Volume per atom of Ru2P (Pnma) as a function of biaxial strain in the (001) plane

At which biaxial strain in the (001) plane does the volume per atom of Ru2P (Pnma) equal 12.979 Å³, within 0.010 Å³? The question is answered by PBEsol calculations in Quantum ESPRESSO. Results may be obtained at -1, -0.5, 0, +0.5 and +1 %, but not at intermediate or other settings.

A first calculation at 0 % gives a value of 12.904 Å³. At this stage the result was too low. It is known that stretching a crystal usually gives it more volume. Accordingly, the search moved to +1 %, where the calculated value was 13.011 Å³. Drawing a straight line through the two latest results gives about +0.70 % for the target. The run is made at +0.5 %, the nearest available setting, and yields 12.958 Å³. The target value, 12.979 Å³, falls between the results for +0.5 % and +1 %, which are neighbouring settings. Neither result lies within the tolerance, and the search therefore found no suitable setting. The setting +0.5 % comes closest, with 12.958 Å³, and a linear estimate places the target near +0.70 %.